For MgZnSe2 (P6_3mc), the biaxial strain in the (0001) plane is sought at which the minimum direct gap amounts to 2.494 eV, with a tolerance of 0.020 eV. Calculations with HSE06@PBE in GPAW serve to find it. Relaxation of the crystal structures had been carried out with PBE before the present calculations were made. The settings open to calculation are restricted to 0, +1.2, +2.4 and +3.6 %.

A first calculation is made at +2.4 %, giving 2.191 eV. This value is too low. Since a single run does not show in which direction to proceed, a second run is made at +3.6 %. It gives 2.043 eV.

A straight line drawn through the last two points meets the target at about -0.1 %. The next run is carried out at the nearest available setting, 0 %, with the result 2.491 eV. With this result the target of 2.494 eV is reached within the tolerance, and the search is ended.